The search covers 14 crystals of space group Cmmm and seeks a volume per atom of 12.258 Å³, within 0.300 Å³. Each step is one r2SCAN calculation in the unnamed code. The table lists the known mean atomic mass of each candidate.

| candidate | mean atomic mass (u) |
|---|---|
| Zr3TiN4 | 47.20 |
| Sr3Zr2SnO9 | 47.20 |
| NbBiO4 | 60.98 |
| Nb3Pd | 96.28 |
| Hg2SnPbS4 | 106.92 |
| Zr2Sn3O10 | 46.57 |
| MgBeC4 | 13.56 |
| ScNbO4 | 33.64 |
| Ta5V | 159.28 |
| Zr2TiSiO8 | 32.20 |
| TaSO | 76.34 |
| TiSnO4 | 38.43 |
| KTaO3 | 53.61 |
| Bi4TeSO4 | 105.96 |

The choice uses a trend from earlier results for crystals of space group Cmmm: where the mean atomic mass is higher, the volume per atom is mostly larger.

The search starts with Nb3Pd, which gives 17.089 Å³. Too high, so next a crystal with a lower mean atomic mass: Zr2Sn3O10, at 46.57 u. It gives 12.438 Å³. That is the crystal we were looking for, found after two runs.